Using the unnamed code with PBE+D3(BJ), a series of runs for HfS2 (CdI2 type) was made to locate the isotropic strain that gives a width of the top valence band of 1.91 eV to within 0.01 eV. At -3, -2.5, -2, -1.5, -1, -0.5, 0, +1.5, +2 and +2.5 %, and at no other setting, runs could be performed.

The search begins at 0 %, where the result is 2.10 eV.

Because the value is too high and one point alone gives no direction, the next run is placed at +2 %. It yields 1.93 eV.

Still short of the target, the search continues further on at +2.5 %, where the result is 1.90 eV.

With this value inside the tolerance, the search is complete.

By interpolation, the setting that gives exactly 1.91 eV is close to +2.333 %.

Below, the complete set of runs described in this section is given in the sequence in which they were made.

| strain (%) | top valence band width (eV) |
|---|---|
| 0 | 2.10 |
| 2 | 1.93 |
| 2.5 | 1.90 |